An electron affinity of 3.095 eV, within 0.070 eV, is the target for a search among 10 films that contain oxygen. Each candidate is calculated in turn with PBE in VASP. The crystal structures had been relaxed beforehand with PBEsol.

The band gap of each candidate is known from earlier calculations and is listed below.

| candidate | crystal structure | film | band gap (eV) |
|---|---|---|---|
| La2ScAlO6(11-20) | R-3 | 5.6 Å | 3.784 |
| ZrO2(101) | P4_2/nmc | 11.8 Å | 3.670 |
| Mg2Cd3O5(001) | – | 12 Å, Mg at the surface | 0.605 |
| MgZnO2(11-20) | P3m1 | 9.8 Å | 2.110 |
| LaGaO3(100) | Pnma | 8.3 Å | 2.690 |
| Mg2ZnCdO4(11-20) | P3m1 | 6.6 Å | 1.788 |
| CdPbO2(010) | P2_1/m | 6.0 Å | 1.986 |
| LiGaO2(11-20) | R-3m | 8.7 Å | 2.633 |
| TaBO4(110) | I4_1/amd | 13.2 Å | 3.388 |
| InHO2(100) | Pmn2_1 | 8.2 Å | 1.606 |

Earlier results for films that contain oxygen show that those with a larger band gap mostly have a smaller electron affinity. For films that contain oxygen, this is used to guide the choice.

The search starts with LaGaO3(100), which gives 3.288 eV.

With the result too high, TaBO4(110) is calculated next, as its band gap of 3.388 eV is larger. The value obtained is 4.614 eV.

The result for TaBO4(110) moved away from the target, against the rule of thumb, so the band gap is not all that counts. The search is continued. As the last value lies above the target, La2ScAlO6(11-20), with a larger band gap of 3.784 eV, follows. It yields 2.032 eV.

A linear estimate from the last two results places the target at a band gap near 3.621 eV. The closest remaining candidate is ZrO2(101), at 3.670 eV, which yields 3.093 eV.

The target of 3.095 eV is met, so this is the crystal that was looked for.